Finding the thickness of a film with (001) faces that gives Li2TiF6 (P4_2/mnm) a chosen band gap

For Li2TiF6 (P4_2/mnm), the task is to locate the thickness of a film with (001) faces that gives a band gap of 4.749 eV, with a tolerance of 0.005 eV. The runs are done with PBEsol in Quantum ESPRESSO 7.5. It is worth keeping in mind that the runs are limited to a fixed set of settings, namely 4.5, 8.9, 13.4 and 17.8 Å.

The search begins at 4.5 Å, where the value is 4.811 eV.

Since the first run, made at the end of the range, gave a value that was too high, every setting that could lower it lies on the same side. We take 8.9 Å next and find 4.748 eV. Since this lies within the tolerance, no further runs are needed. In total the search took two runs.